The search covers 8 crystals of four elements, with a maximum zone-centre phonon frequency without LO shift of 905.0 cm⁻¹, within 20.0 cm⁻¹, as the aim. One candidate at a time is calculated with MACE-MPA-0 in MACE. Earlier calculations supply the mean nearest-neighbour distance of the candidates, which the table below collects.

| candidate | mean nearest-neighbour distance (Å) |
|---|---|
| CaTiRu2O6 (R32) | 1.9669 |
| Mg3HgSe2S2 (P3m1) | 2.5399 |
| Al4In2As5P (Cm) | 2.4811 |
| CrCd2MoO8 (I-4m2) | 1.8309 |
| ScAlGa2N4 (R3m) | 2.1221 |
| MgZn2CdO4 (R3m) | 2.0157 |
| TiNb2Co7Mo3 (R3m) | 2.4870 |
| NaCa2Sb3O10 (P4/mmm) | 2.0904 |

Among crystals of four elements, a larger mean nearest-neighbour distance has mostly come with a lower maximum zone-centre phonon frequency without LO shift in earlier results, which guides the selection. The search starts with NaCa2Sb3O10, which gives 854.0 cm⁻¹. Since the result is too low, MgZn2CdO4 is taken next, with its smaller mean nearest-neighbour distance of 2.0157 Å. It gives 551.1 cm⁻¹. The rule of thumb fails for MgZn2CdO4, whose result moved away from the target, so more than the mean nearest-neighbour distance is at work. The search goes on. Since the result is too low, CrCd2MoO8 is taken next, with its smaller mean nearest-neighbour distance of 1.8309 Å. It gives 907.9 cm⁻¹. This crystal matches the target, and the search ends here.